Goal: find the pressure that gives K2SrH2Br2 (P4/mmm) a band gap of 3.061 eV, to within 0.020 eV. Method: r2SCAN+D3(BJ) in GPAW. Only 0, 2, 4 and 8 GPa can be used as settings.

First run: 2 GPa. Result: 3.316 eV. The result lies above the target. To see which way to move, we run at 0 GPa. The value there is 3.411 eV. From the last two runs, a linear estimate gives about 7.4 GPa. The closest setting we can use is 8 GPa. This gives 3.072 eV. That is close enough to 3.061 eV. We stop here.